A search was made for the shear strain between [110] and [001] that brought the maximum zone-centre phonon frequency without LO shift of BP (zinc blende) to 838.8 cm⁻¹, within 1.0 cm⁻¹, using calculations with PBEsol+D3(BJ) in Quantum ESPRESSO. Runs were possible only at the following settings: 0, +1.5, +3 and +4.5 %.

The initial setting was 0 %, for which 828.4 cm⁻¹ was obtained. Because the opening run sat at an extreme of the range and its result fell short of the target, the search continued from the one side left open. Setting +3 % was tried next and yielded 843.1 cm⁻¹. A straight line through the last two results reached the target at about +2.1 %. The nearest available setting was +1.5 %, which gave 835.9 cm⁻¹. The target of 838.8 cm⁻¹ lay between the results for the neighbouring settings +1.5 % and +3 %, but neither came within the tolerance. The closer of the two was +1.5 %, with 835.9 cm⁻¹. A straight-line interpolation between the two results placed the target at about +2.1 %.